Finding the strain along [11-20] under uniaxial stress that gives RhRu (P-3m1) the wanted volume per atom

Using PBEsol in VASP, we look for the strain along [11-20] under uniaxial stress at which the volume per atom of RhRu (P-3m1) equals 13.498 Å³ to within 0.010 Å³. Keep in mind that calculations are available only at 0, +1, +2 and +3 %, so the answer has to be one of these settings.

Starting at 0 %, we find 13.427 Å³. So far the result is too low. Recall that stretching a crystal usually gives it more volume. Following that, we try +2 % next and obtain 13.557 Å³. From the last two runs, a linear estimate gives roughly +1.1 %. The closest available choice is +1 %, where we find 13.493 Å³. The result lies within the tolerance, and we are done.